Here the goal is a volume per atom of 10.470 Å³ for HfTiNbN3 (P3m1), to within 0.010 Å³, by adjusting the biaxial strain in the (0001) plane. I did the calculations with PBE in GPAW 26.7.0. I can only run the calculations at -2.4, -1.6, -0.8 and 0 %, so the answer has to come from one of those settings.

I started at -0.8 % and got 10.645 Å³. The current value is too high. I went to -1.6 % because stretching a crystal usually gives it more volume, and that run returned 10.561 Å³. The straight line through the last two results hits the target around -2.47 %. The closest setting is -2.4 %, and that gives 10.473 Å³. That falls inside the tolerance, and the search took three runs in total.